# In search of the right pressure: the volume per atom of VSnS4 (Cmmm)

Using SevenNet-0 in SevenNet 0.13.0, I looked for the pressure at which the volume per atom of VSnS4 (Cmmm) equals 20.285 Å³ to within 0.070 Å³. I could only run the calculations at 0, 1.5, 3 and 6 GPa, so the answer has to come from those settings.

I began with 0 GPa, which gives 21.125 Å³.
So far the value was too high. It is well established that pressure lowers the volume per atom, so the next setting to try was 3 GPa, and it gave 20.289 Å³.
This is within the tolerance, so the search is over.